# Biaxial strain in the (10-10) plane required for a given density in NaMo6Se8 (R-3)

At what biaxial strain in the (10-10) plane does the density of NaMo6Se8 (R-3) come to 6.55 g/cm³, within 0.01 g/cm³? Calculations with PBEsol in VASP answer this. The computed data cover only the settings 0, +1, +2 and +3 %.

Initially, at +2 %, the value is 6.61 g/cm³. It is known that stretching a crystal usually lowers its density. As the value obtained so far is too high, +3 % is chosen next and yields 6.55 g/cm³. This is within the tolerance of the target, and the search ends.